The question was at which share of S replaced by Se the ionisation energy of ZrHf3S8 (single layer) would be 5.76 eV, with a tolerance of 0.02 eV. It was answered by runs with PBE in GPAW. The runs were restricted to the following settings: 0, 12.5, 62.5, 75 and 100 %.

The run at 75 % came first and gave 5.71 eV. With the result too low and no direction yet known, the next run was placed at 12.5 %. It gave 6.19 eV. With the target between the values found at 12.5 % and 75 %, a run at 62.5 %, within that range, followed and gave 5.76 eV. The target of 5.76 eV was thereby met within the tolerance, and the search ended after three runs.